Which of 13 crystals of space group P-62m has a volume per atom of 23.4 Å³, within 0.5 Å³? We calculate the volume per atom for one candidate at a time with PBE+U in VASP.

The mean atomic mass of every candidate is known in advance. It is listed below.

```
candidate	mean atomic mass (u)
Sr4Fe3F14	37.33
EuZnCd4	111.16
Gd2Zn6Si3	71.91
Ba4Ni3F14	47.21
Ba3Mn3B2O12	39.52
Ba4Mn3F14	46.67
Ba2Eu3Si7	77.26
Ba2Sr2Mn3F14	41.94
EuCo2NiSn2	94.32
EuCd4Cu	110.86
Sr2Ca2Mn3F14	32.68
Cs3V3C2O12	38.38
Ba3Cr3B2O12	39.08
```

For crystals of space group P-62m, earlier results show that a higher mean atomic mass mostly goes with a larger volume per atom. This guides the choice.

The first calculation, for EuZnCd4, gives a volume per atom of 24.2 Å³. That is too high. So we take a crystal with a lower mean atomic mass: EuCd4Cu, at 110.86 u. It gives 23.3 Å³. This is the crystal we looked for.